### Determination of the biaxial strain in the (100) plane that sets the in-plane stress of Re2MoO9 (P4/mmm)

Calculations with MACE-MPA-0 in MACE 0.3.16 determine which biaxial strain in the (100) plane brings the in-plane stress of Re2MoO9 (P4/mmm) to -13.526 GPa, within 1.000 GPa. The available settings are restricted to -2, -1, +1 and +2 %.

Run 1 is made at +2 %. Result: 9.778 GPa. The current value is too high. Since more stretching needs more tensile stress, the next run moves to +1 %, which gives 5.330 GPa. The previous step went the right way but fell short. At -1 %, further along, the result is -6.142 GPa. By a linear estimate through the last two points, the target lies at about -2.3 %. The next run uses -2 % and yields -13.231 GPa. That lies within the tolerance, so no further run is needed. Total: four runs.